# Setting the density of Co3NiSi8 (Pmmm) by means of biaxial strain in the (001) plane

The target is a density of 5.046 g/cm³ for Co3NiSi8 (Pmmm), with a tolerance of 0.010 g/cm³. The setting varied is the biaxial strain in the (001) plane. Each run uses PBEsol in VASP. Calculations are available only at 0, +1, +2 and +3 %.

Run 1 is at +1 % and gives 5.008 g/cm³.
A result that is too low calls for a change of setting. The change is chosen because stretching a crystal usually lowers its density. 0 % is taken next. It yields 5.068 g/cm³.
No setting meets the tolerance. The target of 5.046 g/cm³ falls between the results for 0 % and +1 %. These two settings are neighbours. 0 % comes closest, at 5.068 g/cm³. Linear interpolation puts the target at about +0.4 %.